### On the share of As replaced by P required for a given mean nearest-neighbour distance of Al4SbAs3 (Amm2)

To find the share of As replaced by P at which Al4SbAs3 (Amm2) has a mean nearest-neighbour distance of 2.465 Å (within 0.008 Å), I ran a series of PBEsol calculations in GPAW. It should be said that the calculations are restricted to 0, 33.3, 66.7 and 100 %.

At 0 %, the calculation gives 2.488 Å. With the first run at the end of the available range giving a value that is too high, all remaining settings lie on one side of it. Of these, 33.3 % is tried next and gives 2.449 Å. Between 0 % and 33.3 %, two adjacent settings, the result passes the target of 2.465 Å, but neither lies within the tolerance. The search therefore concludes without a match. The nearest result is that of 33.3 %, at 2.449 Å, and a straight line between the two results suggests the target would be reached at approximately 20 %.